This search determines the pressure that brings the band gap of CdSe (zinc blende) to 0.545 eV, within 0.009 eV. Calculations use PBE and are performed in ABINIT 10.8.3. Runs are available only at the following settings: 0, 1.5, 3 and 4.5 GPa.

Run 1, at 0 GPa: 0.486 eV. First run: boundary setting, value too low. Consequently only one direction is open. The next run, with 3 GPa, returns 0.606 eV. A straight line through the two most recent results crosses the target at approximately 1.5 GPa. Calculated at 1.5 GPa: 0.550 eV. The tolerance is met. No further runs are made.